### Screening crystals that contain cobalt for Debye temperature

The search looks among 9 crystals that contain cobalt for one with a Debye temperature of 515 K, within 6 K. Candidates are calculated one by one with MACE-MPA-0 in MACE. Earlier calculations provide the volume per atom of all candidates. They are listed here.

\begin{tabular}{lr}
\hline
candidate & volume per atom (Å³) \\
\hline
Lu2Co5RuB4 (Cmmm) & 11.076 \\
FeCoB2 (Amm2) & 7.804 \\
TiCo (CsCl type) & 13.270 \\
Nb8FeCoSi2 (P422) & 16.210 \\
ZnFeCo2Ni4 (Pmm2) & 11.365 \\
CoIrSi2 (Pmc2\_1) & 13.020 \\
CoNiRu2Si8 (C2/m) & 14.065 \\
CoCu2Ag2Rh3 (P1) & 14.303 \\
FeCo2Ni4Cu (Pmm2) & 11.219 \\
\hline
\end{tabular}

The choice among crystals that contain cobalt is guided by earlier results. Within crystals that contain cobalt, a larger volume per atom mostly comes with a lower Debye temperature.

The first candidate is TiCo, with a Debye temperature of 354 K.

Since the value is below the target, Lu2Co5RuB4 is chosen for its smaller volume per atom of 11.076 Å³. Its result is 486 K.

This is too low, so a crystal with a smaller volume per atom is next: FeCoB2, at 7.804 Å³. It gives 759 K.

Expected range for the volume per atom: 7.804 Å³ to 11.076 Å³, from the results so far and the search rule. Target: 515 K. No untried candidate falls inside this range. Nearest computed value: 486 K, for Lu2Co5RuB4.